We want the pressure at which W2MoO9 (P4/mmm) has a change in volume per atom of -2.43 %, to within 0.20 %. The runs below use PBE in CP2K 2026.2. Keep in mind that the calculations are available at 2.5, 5, 7.5 and 10 GPa and at no other settings.

Run 1 is at 2.5 GPa and yields -1.07 %. Starting from an extreme setting, the first result was too high. Settings on that side are exhausted by definition, so we move inward to 5 GPa. The result there is -2.09 %. The last step went the right way but not far enough. Going further, to 10 GPa, gives -3.97 %. The target is bracketed by 5 GPa and 10 GPa. A run at 7.5 GPa, in between, gives -3.05 %. The search ends without a match. Settings 5 GPa and 7.5 GPa are adjacent and bracket the target of -2.43 %, yet both miss the tolerance. Of the two, 5 GPa comes closest with -2.09 %. Interpolating linearly between them puts the target at roughly 5.9 GPa.